Search over pressure for a given elastic constant C44 of MoP (WC type)

The question is which pressure brings the elastic constant C44 of MoP (WC type) to 180.93 GPa, with a tolerance of 1.00 GPa. It is answered with PET-OMAD-S calculations in UPET. Only the following settings can be computed: 0, 2, 4, 6 and 8 GPa.

The search begins at 0 GPa, which gives 161.19 GPa.

Starting from an extreme setting gave a value that is too low. That leaves settings on one side only, and the next run, with 4 GPa, gives 174.47 GPa.

The last two runs define a straight line that meets the target at about 5.9 GPa. Running at the nearest available setting, 6 GPa, gives 181.07 GPa.

This run is within the tolerance. No further settings are tried.